Which of 12 films with (10-10) faces has a surface energy of 1.6 J/m², within 0.1 J/m²? Candidates are calculated one by one, using PBE in GPAW. Earlier calculations give the following values of mean nearest-neighbour distance for the candidates.

```
candidate       crystal structure    film  mean nearest-neighbour distance (Å)
CdTe(10-10)              wurtzite  16.1 Å                                 2.82
Sc2AlN3(10-10)              P-3m1   5.4 Å                                 1.95
NbC(10-10)               P6_3/mmc   6.4 Å                                 2.09
MgZnSe2(10-10)             P6_3mc   3.6 Å                                 2.43
IrTe2(10-10)            CdI2 type  13.6 Å                                 2.62
AlIn5N6(10-10)               P31m  15.8 Å                                 2.05
Al2In(10-10)            CdI2 type  13.3 Å                                 2.86
CoSn(10-10)                P6/mmm  15.3 Å                                 2.58
CdS(10-10)               wurtzite   7.3 Å                                 2.48
LiCl(10-10)              wurtzite  13.6 Å                                 2.34
CuAuGe2(10-10)              P-3m1   3.4 Å                                 2.47
GaInBiI(10-10)             P6_3mc  13.2 Å                                 2.96
```

For films with (10-10) faces, previous results indicate that the surface energy is mostly lower where the mean nearest-neighbour distance is larger. The choice of the next candidate follows this trend.

The first calculation, for Sc2AlN3(10-10), yields 2.4 J/m².

Being too high, this points towards a larger mean nearest-neighbour distance. The candidate LiCl(10-10), with a mean nearest-neighbour distance of 2.34 Å, gives 0.2 J/m².

The straight line through the two latest results meets the target at a mean nearest-neighbour distance of about 2.09 Å. Among the remaining crystals NbC(10-10), with 2.09 Å, is closest, and its result is 2.0 J/m².

Search closed after three runs. On the results to date and the rule used to guide the search, the required crystal should have a mean nearest-neighbour distance between 2.09 Å and 2.34 Å. None of the candidates not yet tried falls within that range. The nearest result was that of NbC(10-10), at 2.0 J/m².